This section looks for the strain along [110] under uniaxial stress at which the mean nearest-neighbour distance of AlP (zinc blende) is 2.3586 Å, within 0.0006 Å. All runs use PBEsol in VASP 6.6.1. The accessible settings are limited to -1.6, -0.8, 0, +0.8 and +1.6 %, and no intermediate values can be run.

A first run at 0 % yields 2.3690 Å. Physically, stretching a crystal usually moves its atoms apart. The value so far being too high, the next run uses −1.6 % and produces 2.3584 Å. The search is complete, since this value is within the tolerance.